This search looks for the biaxial strain in the (001) plane at which ZnSnP2 (I-42d) has a density of 4.49 g/cm³, within 0.01 g/cm³. Each run uses PBEsol in VASP. Runs are available only at -1, 0, +1 and +2 %.

At 0 %, the first run gives 4.58 g/cm³.

So far the result is too high. Because stretching a crystal usually lowers its density, the search moved to +2 %. That run gave 4.49 g/cm³.

The search finished after two runs. The last result is within the tolerance.